Of 10 crystals that contain zirconium, which reaches a density of 10.54 g/cm³, within 0.20 g/cm³? Calculations with LDA in CP2K answer this, one candidate at a time.

The following table gives the known mean atomic mass of each candidate.

| candidate | mean atomic mass (u) |
|---|---|
| Zr3Ti3In2C2 (Pmmm) | 67.1 |
| ZrMo2 (cubic Laves) | 94.4 |
| ZrSe2 (P2_1/c) | 83.1 |
| ZrGeO4 (I-4m2) | 38.0 |
| ZrNi3 (Cu3Au type) | 66.8 |
| ZrMn2SnO6 (R3) | 41.6 |
| ZrSn2Pb3O9 (Amm2) | 72.9 |
| Zr3VC4 (Pm-3m) | 46.6 |
| ZrCoBi (half-Heusler) | 119.7 |
| ZrP5 (Cmcm) | 41.0 |

Within crystals that contain zirconium, earlier results show mean atomic mass and density mostly rising together, a higher mean atomic mass with a higher density. This guides the search.

1. The first candidate is Zr3VC4, with a density of 6.70 g/cm³.
2. The value lies below the target, so ZrMo2 is chosen for its higher mean atomic mass, 94.4 u. It yields 8.96 g/cm³.
3. The result lies below the target, so ZrCoBi is tried next, as its mean atomic mass is higher (119.7 u). It gives 10.52 g/cm³.

The result is within the tolerance. This crystal is the one sought, found after three runs.